The minimum direct gap of 11 crystals of four elements is computed candidate by candidate at the PBE0 level in VASP until a value of 4.7 eV within 0.1 eV is obtained. All calculations were carried out on structures previously relaxed with r2SCAN.

The following table gives the mean atomic mass of each candidate, which is known in advance.

| candidate | structure | mean atomic mass (u) |
|---|---|---|
| ScAg2SbS4 | P2/m | 64 |
| Hf2Pt2SeS7 | Cm | 88 |
| Ba3HfTi2O9 | Pmm2 | 55 |
| Ba2HfTiO6 | P4/mmm | 60 |
| HfSn2Pb3O9 | Cmmm | 79 |
| Cs2SrV4O12 | P4/mmm | 39 |
| VZnAsO6 | Cm | 32 |
| AlGaIn3N5 | R3m | 51 |
| La2YAl3O9 | P-3m1 | 39 |
| ZrSi2GeO8 | P3m1 | 29 |
| Sc4AlIn3N8 | Pm | 41 |

In previous results for crystals of four elements, the mean atomic mass and the minimum direct gap tend to move in opposite directions, so a higher mean atomic mass is taken to indicate a smaller minimum direct gap when candidates are selected.

For Hf2Pt2SeS7, chosen as the starting candidate, the minimum direct gap is found to be 2.5 eV. A lower mean atomic mass is sought next because the value is too low, and Ba2HfTiO6, with a mean atomic mass of 60 u, gives 4.7 eV. With this value, the target of 4.7 eV is reached, and this crystal was taken as the answer after two runs.